**Tuning the volume per atom of K2CuAs (Cmcm) by biaxial strain in the (001) plane**

The question is which biaxial strain in the (001) plane gives K2CuAs (Cmcm) a volume per atom of 28.4 Å³, within 0.1 Å³. It was answered by calculations with PBE in VASP. Calculations are available only at the following settings: -2.25, -1.5, -0.75 and 0 %.

The search begins at 0 %, which gives 28.8 Å³.
The value so far is too high. Since stretching a crystal usually gives it more volume, the next setting to try is −1.5 %, which gives 28.4 Å³.
That meets the target within the tolerance, which ends the search after two runs.